**A target mean nearest-neighbour distance among crystals that contain aluminium**

Which of 10 crystals that contain aluminium reaches a mean nearest-neighbour distance of 2.36 Å, within 0.03 Å? To answer this, the mean nearest-neighbour distance is computed with r2SCAN in VASP for one candidate at a time.

The mean atomic mass of every candidate is already known and is listed in the table below.

```
candidate           mean atomic mass (u)
Ti2Ta2AlRu5 (Amm2)                  99.0
AlCuTe2 (Ama2)                      86.4
AlRuBi2O6 (R3)                      64.2
AlCuSe2 (R3m)                       62.1
Al2SbAs (R3m)                       62.7
HfAl2MoO8 (Cm)                      38.0
AlInAg2Se4 (Pm)                     84.2
AlGaAsP (Cm)                        50.7
Al2O3 (Pbcn)                        20.4
AlInAs2 (Cm)                        72.9
```

Since, among crystals that contain aluminium, the mean nearest-neighbour distance has mostly been larger where the mean atomic mass is higher, the workflow takes this into account when choosing the next candidate.

Starting the search, HfAl2MoO8 is calculated first and gives 1.83 Å. Since the result lies below the target, a crystal with a higher mean atomic mass is taken next: AlInAg2Se4, at 84.2 u, which gives 2.47 Å. Following a straight line through the previous two results, the target should lie at a mean atomic mass near 76.3 u. Of the crystals not yet calculated, AlInAs2 (72.9 u) is closest, giving 2.50 Å. Contrary to the rule of thumb, AlInAs2 lands further from the target, so the mean atomic mass cannot be the only factor. The search goes on. With the last result too high, AlCuSe2 is chosen next for its lower mean atomic mass of 62.1 u. Its calculation gives 2.36 Å. The target is met by AlCuSe2, with 2.36 Å, and the workflow finishes after four runs.